The question is which of 13 crystals of space group Cmcm has a volume per atom equal to 8.213 Å³ to within 0.900 Å³. Candidates are calculated one after another with MACE-MPA-0, using MACE 0.3.16. Each candidate is listed with its mean atomic mass, which does not need to be calculated.

| candidate | mean atomic mass (u) |
|---|---|
| CoRuH3 | 32.6 |
| CaTi2PbO6 | 43.9 |
| TaSbS5 | 66.1 |
| Hf3Ni2Si3 | 92.1 |
| NiC | 35.4 |
| BaCaTi2O6 | 36.9 |
| TiAl2 | 33.9 |
| Mg2Cd | 53.7 |
| GdGa | 113.5 |
| Rb2PbO3 | 71.0 |
| SrRuO3 | 47.3 |
| SrSn4 | 112.5 |
| BaMgSO | 52.4 |

Earlier results for crystals of space group Cmcm show that those with a higher mean atomic mass mostly have a larger volume per atom. This guides the choice of candidates. Starting with CaTi2PbO6, the calculation yields a volume per atom of 12.063 Å³. Above target. Selecting a lower mean atomic mass: CoRuH3, mean atomic mass 32.6 u, result 6.836 Å³. Linear estimate: target at mean atomic mass ≈ 35.6 u. Nearest remaining candidate: NiC, mean atomic mass 35.4 u. Result: 8.083 Å³. The search is complete: the crystal sought has been identified after three runs.